At which thickness of a film with (001) faces does WPbS4 (I4_1/a) attain a band gap of 0.780 eV, within 0.010 eV? LDA calculations in SIESTA address this. Before the present calculations, each structure was relaxed with PBEsol. The accessible settings are limited to 3.9, 7.8, 11.6 and 15.5 Å.

A first calculation at 15.5 Å returns 0.698 eV. An initial calculation at the limit of the range gave a value below the target. Only settings in one direction are therefore left, and 7.8 Å follows with 0.828 eV.

The target lies between the results at 7.8 Å and 15.5 Å, so 11.6 Å is next. It gives 0.787 eV. Since this matches the target of 0.780 eV within the tolerance, no further runs are needed.